Finding the strain along [001] under uniaxial stress that gives Zn3CdSn2O8 (Pm) a chosen density

Calculations with PBEsol in the unnamed code are used to find the strain along [001] under uniaxial stress at which the density of Zn3CdSn2O8 (Pm) comes to 6.74 g/cm³, within 0.01 g/cm³. For this question the available settings are -3.6, -2.4, -1.2 and 0 %. No other values can be computed.

The result of the first run, at 0 %, is 6.66 g/cm³. Here the value is too low, and stretching a crystal usually lowers its density. This points to -1.2 % as the next setting, which yields 6.70 g/cm³. A straight line through the last two runs reaches the target at about -2.4 %. The nearest available setting is -2.4 %, which gives 6.74 g/cm³. This is close enough to the target to fall within the tolerance, and the search finishes with three runs.